Using UPET with PET-OMAD-S, I determine at which strain along [001] under uniaxial stress the volume per atom of Ca3Pb (Cu3Au type) is 31.301 Å³, to within 0.030 Å³. My calculations are restricted to the settings -1.6, -0.8, 0, +0.8 and +1.6 %, so I cannot evaluate any value in between.

Run 1 is at 0 %. It gives 31.163 Å³. So far the value is too low. It is known that stretching a crystal usually gives it more volume. I therefore choose +0.8 % as the next setting and obtain 31.307 Å³.

The result lies within the tolerance. I end the search after two runs. An interpolation between the runs puts exactly 31.301 Å³ at roughly +0.767 %.